Using MACE-MPA-0+D3(BJ) in MACE 0.3.16, we search for the biaxial strain in the (010) plane that gives PtRuSiGe (P2_1) a mean nearest-neighbour distance of 2.4955 Å, within a tolerance of 0.0020 Å. Only the settings -2.25, -1.5, -0.75 and 0 % can actually be computed here.

Starting at 0 %, we obtain 2.5158 Å.

We are too high at the moment. Recall that stretching a crystal usually moves its atoms apart. Following that, we try -1.5 % next, which gives 2.4946 Å. That meets the target, so we stop after two runs.